Finding the strain along [001] under uniaxial stress that gives BaSrHfTiO6 (Pmmm) a set volume per atom

We want to find the strain along [001] under uniaxial stress at which the volume per atom of BaSrHfTiO6 (Pmmm) reaches 13.17 Å³, within 0.01 Å³. We answer this with calculations using AM05+U in VASP 6.6.1. Only the following settings are possible for the runs: -3, -2, -1 and 0 %.

The first run is at 0 %. It gives 13.30 Å³. It is known that stretching a crystal usually gives it more volume. The current value is too high, so the next setting was -1 %. This run gave 13.23 Å³. A straight line through the last two runs reaches the target at about -1.9 %. The nearest setting we can use is -2 %. It gives 13.17 Å³. So the target of 13.17 Å³ is met within the tolerance. It took three runs.